### Screening crystals of space group P3m1 for a target minimum direct gap

We search 13 crystals of space group P3m1 for one with a minimum direct gap of 1.64 eV to within 0.07 eV, computing each candidate in turn with G0W0@PBE in VASP. The crystal structures were relaxed beforehand with PBE+D3(BJ).

The table lists each candidate with its known mean atomic mass.

```
candidate   mean atomic mass (u)
LaInTe3                      127
LaAlTe3                      110
LaGaTe3                      118
Ga2SeS                        63
Ga2TeSe                       87
WMoTe2S2                     100
ZrHf3Se4S4                    89
Mo2TeSe3                      93
Zn2IN                         68
SiPbP2                        74
Ga4SeS3                       57
ScGaO3                        33
ZrPbN2                        82
```

Prior data on crystals of space group P3m1 link a higher mean atomic mass with a smaller minimum direct gap in most cases. This relation directs the search. The first candidate is Ga2TeSe, with a minimum direct gap of 0.95 eV. The result falls short of the target. We turn to Ga2SeS, whose mean atomic mass is lower at 63 u, and obtain 2.08 eV. Linear estimation gives a mean atomic mass of about 72 u for the target. Among the candidates left, SiPbP2 lies nearest at 74 u, and its result is 1.66 eV. This is the crystal sought, and the search ends after three runs.